**Which of the crystals of space group P-62m reaches a given density**

The runs below search 14 crystals of space group P-62m for one whose density is 3.952 g/cm³, allowing 0.500 g/cm³ either way. Each run covers one candidate and uses PW91 in SIESTA 5.4.2.

The search uses the mean atomic mass of each candidate, already known and given in this table.

```
candidate  mean atomic mass (u)
Mn2P                      46.95
Ni6Si2B                   46.57
Ni2P                      49.45
Sr2H3NO6                  24.02
KS                        35.58
MoN                       54.98
BaNaP                     63.76
LiS                       19.50
TaN                       97.48
Ni6Si2C                   46.70
GaNi6Si2                  53.12
Pt2Si                    139.41
NbN                       53.46
Ti2P                      42.24
```

The choice of candidates is guided by earlier results for crystals of space group P-62m. In these, a higher mean atomic mass has mostly come with a higher density.

The search begins with GaNi6Si2, which gives 7.720 g/cm³.

To bring the result down, the search picks a crystal with a lower mean atomic mass: Sr2H3NO6 (24.02 u). It gives 3.469 g/cm³.

This is the crystal that was looked for, found after two runs.